## Biaxial strain in the (001) plane required for a target maximum zone-centre phonon frequency without LO shift in Si (diamond)

Calculations with PBEsol, carried out in ABINIT 10.8.3, were used to determine the biaxial strain in the (001) plane at which the maximum zone-centre phonon frequency without LO shift of Si (diamond) equals 520.7 cm⁻¹ within 2.0 cm⁻¹. The search is restricted to the computed settings, namely -3, -2, -1 and 0 %.

A first calculation at 0 % gives 508.1 cm⁻¹. A value that is too low at the outermost setting leaves only one direction open. This was the outcome of the first run, and the search continued with −2 %, which gave 523.8 cm⁻¹.

The results at −2 % and 0 % bracket the target. A run at the intermediate setting −1 % gives 515.9 cm⁻¹. The closest result, 523.8 cm⁻¹, was obtained with −2 %, but it is not within the tolerance. Neither is the result of the neighbouring setting. The two settings, −2 % and −1 %, give values on either side of 520.7 cm⁻¹, and a linear estimate places the target at approximately −1.6 %.